We are looking for a crystal among 9 films that contain antimony whose ionisation energy is 5.59 eV, give or take 0.04 eV. Each candidate is calculated separately with LAK in VASP. All structures used here were first relaxed with PBEsol.

The table below lists the band gap of each candidate, taken from earlier calculations.

```
candidate          crystal structure                    film  band gap (eV)
BiSbTe2Se(010)                    Cm                   4.2 Å          1.500
Al3Sb2P(100)                    Imm2                   6.3 Å          0.366
Al6SbAs2P3(100)                   C2                  12.0 Å          1.388
Al6SbAs3P2(10-10)               P31m                  18.1 Å          2.019
In2SbP(110)                        –  8 Å, Sb at the surface          0.790
Ga5Sb2As2P(11-20)                R3m                   4.1 Å          1.657
Ga2InSb2P(100)                 I-4m2                   8.5 Å          0.536
Al2Ga3Sb5(11-20)                 R3m                   8.7 Å          0.917
AlIn2Sb2P(010)                  Imm2                  11.0 Å          0.642
```

We can use a trend from earlier results here. For films that contain antimony, those with a larger band gap mostly also have a higher ionisation energy.

1. We start with Ga5Sb2As2P(11-20), which gives 5.26 eV.
2. To bring the result up, we choose Al6SbAs3P2(10-10), whose band gap of 2.019 eV is larger. Its result is 5.60 eV.

Its value is close enough to 5.59 eV, which makes it the crystal we wanted. The search took two runs.